### WSeS (Cm): the biaxial strain in the (100) plane at which a target effective hole mass is reached

The question is at which biaxial strain in the (100) plane the effective hole mass of WSeS (Cm) reaches 0.677 mₑ, within 0.005 mₑ. It is answered by LDA calculations in SIESTA. Prior to these calculations, the structures were relaxed with PBE+D3(BJ). Only the settings -1.6, -0.8, 0, +0.8 and +1.6 % can be used for the runs.

The search is started at 0 %, where 0.736 mₑ results. The result is too high, and the direction cannot be told from a single run. At +0.8 %, 0.690 mₑ is then found. The direction was right, but the step was too short. A run further on, at +1.6 %, gives 0.666 mₑ. No available setting gives a result within the tolerance. The target of 0.677 mₑ lies between the results for the neighbouring settings +0.8 % and +1.6 %, but neither result is close enough. The closest is +1.6 %, with 0.666 mₑ. A straight line between the two results reaches 0.677 mₑ at about +1.23 %.